**Tuning TiAlIrRu (P4mm) to a target lattice parameter c by way of the pressure**

This search looks for the pressure that brings the lattice parameter c of TiAlIrRu (P4mm) to 5.9828 Å, within 0.0030 Å, using PBEsol in Quantum ESPRESSO. Calculations are available at 0, 3, 6 and 9 GPa and at no other settings.

Starting at 9 GPa: 5.9212 Å. Pressure usually shortens the lattice parameters. With the current value too low, that points to 6 GPa, which gives 5.9399 Å. By a straight line through the last two points, the target lies at about -0.9 GPa. The run at 0 GPa, the closest setting available, gives 5.9818 Å. The search ends with this run, as the result lies within the tolerance.